This search looked for the biaxial strain in the (11-20) plane that brought the minimum direct gap of AlGa2N3 (P3m1) to 3.86 eV, within 0.02 eV, using HSE06@PBE calculations in GPAW. The crystal structures had been relaxed with PBEsol before these calculations. The calculations could be set up only at the following settings: -1, 0, +1 and +2 %.

At 0 %, the first result was 3.77 eV. The value fell short of the target, and one run alone gave no direction. A run at +2 % followed and gave 3.37 eV. Since the value had moved away from the target, the next setting was -1 %, in the other direction. It gave 3.86 eV. Since this lay within the tolerance, the search was complete.